**Adjustment of thickness of a film with (0001) faces to reach a prescribed band gap for SiO2 (P3_221)**

The thickness of a film with (0001) faces at which the band gap of SiO2 (P3_221) reaches 4.450 eV within 0.008 eV is sought. It is determined by r2SCAN+D3(BJ) calculations with VASP. All structures had been relaxed with r2SCAN before the values were calculated. Results can be obtained at 7.3, 9.1, 10.9 and 12.7 Å and at no intermediate or additional settings.

At 7.3 Å, a value of 4.323 eV is obtained. With the end of the range already tried and found too low, the remaining settings all lay on one side. Of these, 9.1 Å was chosen next. It gave 4.412 eV. Not far enough yet. The next run is made further on, at 10.9 Å, and gives 4.452 eV. This result lies within the tolerance of the target value, so no further runs were made.

For reference, the runs are tabulated below in the order of execution.

| thickness (Å) | band gap (eV) |
|---|---|
| 7.3 | 4.323 |
| 9.1 | 4.412 |
| 10.9 | 4.452 |